We search 13 point defects in crystals that contain indium for a substitution energy of 1.425 eV. The tolerance is 0.090 eV. Candidates are calculated one after the other with PET-OMat-S in UPET.

Earlier calculations provide the following values of change in volume per atom.

| candidate | crystal structure | defect | change in volume (%) |
|---|---|---|---|
| Ga3In3As5P | R3 | Si-doped, cell of 48 atoms | −1.2 |
| Ga2InAs3 | Pmm2 | Be-doped, cell of 24 atoms | −2.8 |
| Ga2In3N5 | R3m | S-doped, cell of 30 atoms | 4.0 |
| Al6InSb7 | R3m | Hg-doped, cell of 56 atoms | −0.2 |
| InNi3Bi | P-6m2 | Cd-doped, cell of 30 atoms | 0.1 |
| La3Ga2In3Tl | P3 | Ge-doped, cell of 27 atoms | −0.1 |
| Sc4InN5 | C2/m | Se-doped, cell of 30 atoms | 5.1 |
| InPt5P | P4/mmm | Zn-doped, cell of 28 atoms | −1.2 |
| Al3InAs2P2 | Pm | Sn-doped, +2.4% biaxial strain in the (001) plane, cell of 32 atoms | 0.9 |
| GaIn2AsP2 | P3m1 | Hg-doped, cell of 36 atoms | −0.1 |
| AlInAsP | Pm | Ge-doped, cell of 24 atoms | 0.4 |
| InPd3 | I4/mmm | Ni-doped, cell of 32 atoms | −0.8 |
| InNi6As | P4/mmm | Al-doped, cell of 32 atoms | −1.8 |

This trend holds for point defects in crystals that contain indium in earlier results: a larger change in volume per atom mostly means a higher substitution energy. It guides the next choice.

The first candidate is Cd-doped InNi3Bi. Its substitution energy comes out at 0.599 eV.

Since the value is too low, we try Ge-doped AlInAsP. Its change in volume per atom of 0.4 % is larger. The result is 1.409 eV.

This crystal matches the target of 1.425 eV. No further candidates are needed.